Screening crystals that contain fluorine for a target minimum direct gap

The search covers 15 crystals that contain fluorine, with the goal of a minimum direct gap of 9.375 eV within 0.300 eV. One candidate at a time is calculated with PBE0, run in VASP 6.6.1. The crystal structures used here had been relaxed beforehand with PBE.

The table below gives the known mean atomic mass of every candidate.

\begin{tabular}{lr}
\hline
candidate & mean atomic mass (u) \\
\hline
PbClF (P4/nmm) & 87 \\
RbTlF4 (P4/mbm) & 61 \\
CsBiF6 (R-3) & 57 \\
Na2BrF (Pmmn) & 36 \\
InF3 (R-3c) & 43 \\
NaAsF6 (R-3) & 26 \\
GaF3 (R-3c) & 32 \\
CsAuF2 (R-3m) & 92 \\
MgF2 (fluorite) & 21 \\
NaBiBr2F2 (P4mm) & 72 \\
MgF2 (rutile) & 21 \\
CsAgF2 (R-3m) & 70 \\
PbF2 (fluorite) & 82 \\
ScF3 (R-3c) & 25 \\
AlF3 (R-3c) & 21 \\
\hline
\end{tabular}

The search is guided by a trend seen in earlier results for crystals that contain fluorine, where a higher mean atomic mass mostly comes with a smaller minimum direct gap. The first calculation, for NaAsF6, yields a minimum direct gap of 7.796 eV. To raise the value toward the target, we move to a lower mean atomic mass with MgF2 (fluorite), whose mean atomic mass is 21 u. Its result is 9.799 eV. As the result exceeds the target, we turn to a crystal with a higher mean atomic mass, namely ScF3 (25 u), which yields 9.431 eV. Its result matches the target of 9.375 eV within the tolerance, so the search stops after three runs with this crystal.